Which of 12 crystals of space group P4mm has a mean nearest-neighbour distance of 2.47 Å, within 0.03 Å? We calculate the mean nearest-neighbour distance for one candidate at a time, with PBE in VASP. Here are the candidates with their known mean atomic mass:

| candidate | mean atomic mass (u) |
|---|---|
| MnFeCoNi | 57.10 |
| SrHfSb2Te2 | 127.47 |
| Co3Au5 | 145.21 |
| FeCoNi2Si8 | 38.07 |
| IrRuSiGe | 98.50 |
| EuPd2AsP | 94.14 |
| LaScPd2Sb4 | 110.47 |
| Fe5Co4Ni3Pt2 | 77.23 |
| SrCaRe2Bi4 | 167.00 |
| SrTiRuPbO6 | 53.98 |
| Hf2Sn2PI | 125.38 |
| TiVMnCo | 53.17 |

Among crystals of space group P4mm, a higher mean atomic mass mostly goes with a larger mean nearest-neighbour distance, according to earlier results. This helps us choose.

1. The first candidate is IrRuSiGe, with a mean nearest-neighbour distance of 2.56 Å.
2. Since the value is too high, the next candidate has a lower mean atomic mass: Fe5Co4Ni3Pt2 with 77.23 u, giving 2.46 Å.

That matches 2.47 Å closely enough, and we have found our crystal.